Search over biaxial strain in the (0001) plane for a prescribed density of TiSe2 (CdI2 type)

Objective: find the biaxial strain in the (0001) plane at which the density of TiSe2 (CdI2 type) reaches 5.20 g/cm³ within 0.01 g/cm³. Each run is a vdW-DF-cx calculation in SIESTA 5.4.2. Runs are available only at the following settings: -1, -0.5, 0, +0.5 and +1 %.

At 0 %, the calculated value is 5.27 g/cm³. Because stretching a crystal usually lowers its density, and the value obtained so far is too high, the search moves to +1 %. This run gives 5.20 g/cm³. The search is terminated: the tolerance is satisfied after two runs.